Adjusting share of Se replaced by S to reach a given lattice parameter a in GaCuSe2 (I-42d)

At which share of Se replaced by S does GaCuSe2 (I-42d) have a lattice parameter a of 5.61 Å, within 0.02 Å? This is determined with PET-OMat-S calculations in UPET. Runs are possible only at 0, 25, 50, 75 and 100 %.

Starting at 75 % gives 5.44 Å.
The value is below target. To find the direction, the next run is at 25 %: 5.60 Å.
This is close enough to 5.61 Å. The search is complete.